The question is at which biaxial strain in the (001) plane the band gap of KMgH3 (cubic perovskite) reaches 2.408 eV, within 0.006 eV. I answer it with PBE+D3 calculations in SIESTA 5.4.2. The settings open to me are -0.75, 0, +0.75 and +1.5 %. Nothing in between can be run.

At +0.75 % the result is 2.370 eV. This is below the target, but one run alone does not show the trend. The second run, at 0 %, gives 2.411 eV.

That is within tolerance, so I stopped there. By interpolation, the setting for exactly 2.408 eV is close to +0.055 %.